9 crystals that contain germanium are candidates. Target longitudinal speed of sound: 6.50 km/s, within 0.20 km/s. Each is calculated in turn with PBEsol in VASP.

Mean nearest-neighbour distance for each candidate, from earlier calculations:

| candidate | structure | mean nearest-neighbour distance (Å) |
|---|---|---|
| TiGeP2O | Cc | 1.995 |
| Cd2SiGeO6 | R3 | 1.897 |
| Be2Ge | antifluorite | 2.309 |
| Mg2GeO4 | P-3m1 | 1.854 |
| Zr2SiGeO8 | I-4 | 1.790 |
| ZrGe2SnO8 | Cmmm | 1.934 |
| NiPtGe | P4/nmm | 2.386 |
| CsKGeF6 | P3m1 | 2.057 |
| BeAg2GeS4 | I-42m | 2.235 |

For crystals that contain germanium, earlier results link a larger mean nearest-neighbour distance mostly to a lower longitudinal speed of sound, which guides the next choice.

First candidate: TiGeP2O, longitudinal speed of sound 3.30 km/s.

The result is too low, so Zr2SiGeO8 follows, its mean nearest-neighbour distance smaller at 1.790 Å. Result 8.01 km/s.

Linear estimate from the last two results: mean nearest-neighbour distance about 1.856 Å. Closest remaining is Mg2GeO4, at 1.854 Å, giving 7.08 km/s.

By a straight line through the last two points, the target lies near 1.894 Å in mean nearest-neighbour distance. Cd2SiGeO6 (1.897 Å) is nearest and gives 6.33 km/s.

This crystal lies within tolerance of the target, and the search is complete.